### Worked example: finding the biaxial strain in the plane normal to [111] at which PbTe (rock salt) reaches a chosen volume per atom

Let us find the biaxial strain in the plane normal to [111] at which PbTe (rock salt) reaches a volume per atom of 32.91 Å³, to within 0.05 Å³. We try settings one at a time, calculating each with the unnamed plane-wave code at the LDA level. The available settings are limited to -2.5, -1.67, -1.25, -0.42, 0, +0.42, +0.83, +1.25 and +1.67 %.

At 0 %, the first calculation gives 32.46 Å³. With the result too low, we use a piece of physics: stretching a crystal usually gives it more volume. That puts the next setting at +0.83 %, and the calculation gives 32.70 Å³.

Using a linear estimate through the last two points gives about +1.56 %. The nearest setting is +1.67 %, and there the value is 32.94 Å³. This meets the target of 32.91 Å³ within the tolerance, which took three runs in all.